**Search over thickness of a film with (010) faces for a chosen ionisation energy of Al2GaAsP2 (Imm2)**

This entry records a search over thickness of a film with (010) faces for Al2GaAsP2 (Imm2). The target is an ionisation energy of 5.57 eV, within 0.01 eV, and each run is an LDA calculation in GPAW. The crystal structures were relaxed beforehand with r2SCAN, not with the method used here. The available runs cover 3.9, 5.9, 7.8 and 9.8 Å and nothing in between.

I start at 7.8 Å and get 5.62 eV.

The result lies above the target. I do not yet know which way to go, so I try 9.8 Å, which gives 5.57 eV.

That is within the tolerance, so I ended the search here after two runs.